One of 10 crystals of three elements is wanted with a transverse speed of sound of 3.16 km/s, within 0.05 km/s. Candidates are calculated one at a time with PET-OMAD-S, using UPET 0.3.1.

For every candidate, the volume per atom is known from previous calculations, as the following table shows.

```json
[
  {"candidate": "CuInS2", "structure": "P-4m2", "volume per atom (Å³)": 20.8},
  {"candidate": "In4BiP3", "structure": "P-43m", "volume per atom (Å³)": 28.1},
  {"candidate": "LaCu2Si2", "structure": "Fmmm", "volume per atom (Å³)": 16.5},
  {"candidate": "ScAuGe", "structure": "half-Heusler", "volume per atom (Å³)": 19.8},
  {"candidate": "YIn5N6", "structure": "P2/m", "volume per atom (Å³)": 12.9},
  {"candidate": "BaMgGa3", "structure": "I-4m2", "volume per atom (Å³)": 23.1},
  {"candidate": "Na4Br3F", "structure": "Pm-3m", "volume per atom (Å³)": 23.6},
  {"candidate": "CdPb3Se4", "structure": "Pm-3m", "volume per atom (Å³)": 27.0},
  {"candidate": "BaSr3O4", "structure": "Pm-3m", "volume per atom (Å³)": 18.0},
  {"candidate": "YGa2N3", "structure": "Immm", "volume per atom (Å³)": 11.2}
]
```

Among crystals of three elements, the volume per atom and the transverse speed of sound tend to move in opposite directions in earlier results, so a larger volume per atom points to a lower transverse speed of sound. This helps decide where to look.

First in line is YGa2N3, with a calculated transverse speed of sound of 3.49 km/s. Since the value is above the target, the search moves to a crystal with a larger volume per atom, namely YIn5N6 (12.9 Å³), which gives 3.37 km/s. On a linear estimate from the last two results, the target lies at a volume per atom near 15.9 Å³. LaCu2Si2, with 16.5 Å³, is the closest of the remaining crystals and gives 3.13 km/s. This is within the tolerance of the target value, so this crystal is the answer.